The task in this entry is to find the biaxial strain in the (110) plane at which the volume per atom of SrAl4 (I4/mmm) comes to 22.2 Å³, with a tolerance of 0.1 Å³. I use PET-MAD-S 1.6 in UPET. Calculations can be done at -1.5, 0, +1.5 and +3 % and at no other settings.

I start at −1.5 % and obtain 21.8 Å³.

With the value too low at this point, I use the fact that stretching a crystal usually gives it more volume. Accordingly I run +1.5 % next, which gives 22.6 Å³.

Drawing a straight line through the two latest results, I expect the target at roughly 0.0 %. The nearest setting I can use is 0 %. It gives 22.2 Å³.

This result lies close enough to 22.2 Å³, and the search ends after three runs.